The task is to find the strain along [100] under uniaxial stress at which SiO2 (I4_1/amd) has a volume per atom of 8.74 Å³, to within 0.01 Å³. The calculations use PBE in VASP. Only the following settings are available for runs: -2.4, -1.6, -0.8 and 0 %.

The run at 0 % comes first and gives 8.84 Å³.

Here stretching a crystal usually gives it more volume. With the value so far too high, that places the next run at -1.6 %, and the result there is 8.77 Å³.

A straight line through the last two runs reaches the target at about -2.29 %. The nearest available setting is -2.4 %, which gives 8.74 Å³.

Since this is within the tolerance, the search is finished after three runs.

The runs discussed so far are summarised below, in the sequence in which they were performed.

| strain (%) | volume per atom (Å³) |
|---|---|
| 0 | 8.84 |
| -1.6 | 8.77 |
| -2.4 | 8.74 |